### Searching crystals of three elements for a target linear thermal expansion coefficient at 300 K

The aim is to find, among 8 crystals of three elements, a crystal whose linear thermal expansion coefficient at 300 K comes to 10.89 ×10⁻⁶/K within 0.40 ×10⁻⁶/K. The linear thermal expansion coefficient at 300 K of one candidate at a time is calculated with PBEsol in VASP 6.6.1. The table below shows the Debye temperature of every candidate, as known from earlier calculations.

| candidate | structure | elastic Debye temperature (K) |
|---|---|---|
| TiIrSb | half-Heusler | 317.40 |
| RbAu3Se2 | P-3m1 | 102.90 |
| HfPdSn | half-Heusler | 294.83 |
| ZrHfC2 | P4/mmm | 607.95 |
| TaV2B6 | R-3m | 887.85 |
| BiVO4 | I4_1/a | 377.74 |
| TaNbMo2 | Heusler | 365.81 |
| RbYS2 | R-3m | 307.37 |

Among crystals of three elements, earlier results indicate that a higher Debye temperature mostly goes with a smaller linear thermal expansion coefficient at 300 K, so the search was steered by the Debye temperature of each candidate.

The search begins with ZrHfC2, and the calculation gives 5.41 ×10⁻⁶/K.

The value falls short, so BiVO4 is calculated next, as its Debye temperature of 377.74 K is lower. This gives 11.04 ×10⁻⁶/K.

This crystal is the one that was looked for, and the search stopped here.